We have 8 crystals of space group C2/m that contain sulfur and want one whose band gap is 0.9 eV, give or take 0.1 eV. We calculate the band gap for one candidate after another with PBEsol in the unnamed plane-wave code. Earlier calculations already give the formation energy of each candidate, so we list them here.

```
candidate	formation energy (eV/atom)
Pb8Te4Se3S	-0.4499
Cd5PbS6	-0.5643
Ca2Mg4TeS5	-1.5801
Cd4PbS5	-0.5636
Cd8Te4Se3S	-0.3556
Sn8Te4Se3S	-0.3632
Ti2NiSe2S2	-1.1380
Ti2FeSe2S2	-1.1233
```

For crystals of space group C2/m that contain sulfur, earlier results tell us something useful: when the formation energy is higher, the band gap is mostly smaller. So we let the formation energy steer the search.

Our first calculation, for Cd8Te4Se3S, gives a band gap of 0.0 eV.

Since we're below the target, we try Ti2NiSe2S2, with its lower formation energy of −1.1380 eV/atom. It gives 0.0 eV.

That lands too low. We choose Ca2Mg4TeS5, which has a lower formation energy of −1.5801 eV/atom, and get 1.6 eV.

We stop the search at this point. Every result so far, read together with the search rule, points to a formation energy from −1.5801 eV/atom to −1.1380 eV/atom. None of the remaining candidates sits in that interval. Of everything we computed, Ca2Mg4TeS5 comes closest with 1.6 eV.